Using r2SCAN in the unnamed code, we calculate the minimum direct gap of one candidate after another from 10 crystals of space group Pm until one comes within 0.1 eV of 0.7 eV. The table below gives the mean atomic mass of each candidate, which is known in advance.

```
candidate    mean atomic mass (u)
Ta3Al3N8                    52.56
GaIn2BN4                    45.78
Ge2SiN4                     32.77
Al7GaP8                     31.65
Sc3AlN4                     27.23
WSnO5                       54.65
TaNbBi2O10                  60.84
AlGa2SbAs2                  73.01
Ga3AlN4                     36.52
Zr2SbAs3S12                 50.76
```

For crystals of space group Pm, previous results indicate that the minimum direct gap is mostly smaller where the mean atomic mass is higher. The search makes use of this when choosing the next crystal.

The first candidate is Ga3AlN4, whose minimum direct gap comes out as 2.9 eV. That is too high, so the next candidate is a crystal with a higher mean atomic mass: AlGa2SbAs2, whose mean atomic mass is 73.01 u. It gives 0.6 eV. Since this agrees with 0.7 eV, the crystal sought has been found, after two runs.